Matching a target ionisation energy among sheets that contain indium

Question: which of 13 sheets that contain indium reaches an ionisation energy of 5.94 eV, within 0.09 eV? Candidates are taken one by one and calculated with PBEsol in GPAW.

Earlier calculations give the following values of band gap for the candidates.

```
candidate,band gap (eV)
In4Se5S,0.4
InBr3,3.0
InSb2Se4Br,1.2
InI3,1.8
InCl3,4.0
In2SbBr,1.1
Ga2InTe3,1.6
Ga2In4TeSe5,1.1
InSiTeS2,1.5
In2Sb2Te3S3,0.2
In2S3,1.7
Ga5In3Se8,1.8
Ga3In3Te2Se4,1.5
```

For sheets that contain indium, earlier results suggest that band gap and ionisation energy rise together: a larger band gap usually means a higher ionisation energy. This is how the candidates are chosen.

For In2Sb2Te3S3, the first candidate, the result is 4.96 eV.

Since the value lies below the target, we take InSb2Se4Br, whose band gap is larger at 1.2 eV. Its result is 5.62 eV.

From the last two results, a straight line meets the target at a band gap of roughly 1.7 eV. Among those left, In2S3 is nearest with 1.7 eV, and its result is 5.90 eV.

That matches the target 5.94 eV within the tolerance, and the search ends after three runs.